The task is to pick, from 11 crystals of two elements, a crystal whose minimum direct gap is 4.406 eV, within 0.200 eV. The minimum direct gap is computed with BLYP in SIESTA 5.4.2, one candidate after another. For the structures themselves, a relaxation with PBE was done first, and these calculations start from it.

For each candidate, the known mean atomic mass is given in the following table.

```
candidate         mean atomic mass (u)
TiC (P6_3mc)                     29.94
SiO2 (C222_1)                    20.03
Ge3N4 (P6_3/m)                   39.13
WO3 (P1)                         57.96
Si5Ge (I-4m2)                    35.51
BP (zinc blende)                 20.89
In2O3 (Pbcn)                     55.53
SnC (P6_3mc)                     65.36
As2Te3 (C2/m)                   106.53
Si3N4 (P31c)                     20.04
Si3Ge (R3m)                      39.22
```

Among crystals of two elements, the earlier results show a trend: a higher mean atomic mass mostly comes with a smaller minimum direct gap. This tells us where to look.

The first candidate, Si5Ge, gives 0.812 eV. Since the result is too low, I moved to a crystal with a lower mean atomic mass, namely SiO2 (20.03 u), which gives 5.860 eV. Fitting a straight line to the last two results suggests a mean atomic mass of about 24.49 u. Among the remaining candidates, BP (20.89 u) is nearest, and it gives 3.586 eV. This is too low. Going to a lower mean atomic mass leads to Si3N4, at 20.04 u, which gives 4.870 eV. To sum up the four runs: the results and the search rule point to a mean atomic mass somewhere between 20.04 u and 20.89 u for the crystal we want. Looking through the candidates not yet tried, none has a mean atomic mass in that interval. The best result so far remains 4.870 eV, for Si3N4.